Searching films with (110) faces that contain oxygen for a target electron affinity

We are looking for a crystal among 16 films with (110) faces that contain oxygen whose electron affinity is 3.859 eV, give or take 0.100 eV. Each candidate is calculated separately with HSE06 in VASP. Before running these calculations, we relaxed all structures with PBE.

From earlier calculations we already know the band gap of every candidate. The values are collected here:

| candidate | crystal structure | film | band gap (eV) |
|---|---|---|---|
| GeSnO4(110) | I4_1md | 9.4 Å | 3.167 |
| Mg5Zn2O7(110) | – | 10 Å, Zn at the surface | 2.649 |
| AlHO2(110) | Pnma | 4.1 Å | 5.618 |
| SiO2(110) | rutile | 9.0 Å | 5.228 |
| Na2HgO2(110) | – | 7 Å, Hg at the surface | 3.394 |
| Si7S12O2(110) | – | 14 Å, O at the surface | 4.313 |
| In2Ge2O7(110) | C2/m | 5.3 Å | 3.204 |
| BiVO4(110) | I4_1/amd | 7.8 Å | 3.459 |
| TiO2(110) | I4_1/amd | 6.7 Å | 3.607 |
| TiSnO4(110) | I4_1md | 9.5 Å | 3.864 |
| ZrO2(110) | I4_1/amd | 7.1 Å | 4.789 |
| MgO(110) | – | 10 Å, Mg at the surface | 3.430 |
| HfSiO4(110) | F-43m | 11.7 Å | 1.891 |
| Pb2ClOF(110) | Cmme | 5.3 Å | 4.051 |
| ZnO(110) | rock salt | 10.7 Å | 1.343 |
| CdO(110) | zinc blende | 9.1 Å | 1.611 |

For films with (110) faces that contain oxygen, earlier results suggest that the band gap and the electron affinity move in opposite directions: a larger band gap mostly means a smaller electron affinity. The choice of candidate follows this rule.

1. The first candidate is Mg5Zn2O7(110), and its electron affinity comes out as 4.061 eV.
2. The value is above the target, so we go to a larger band gap. GeSnO4(110), with 3.167 eV, gives 6.148 eV.
3. The result for GeSnO4(110) breaks the rule of thumb, a reminder that the band gap is not the only factor. The search continues. Since the result is too high, the next candidate should have a larger band gap. We take SiO2(110) (5.228 eV) and get 3.813 eV.

That matches the target within the tolerance, and the search ends with this crystal.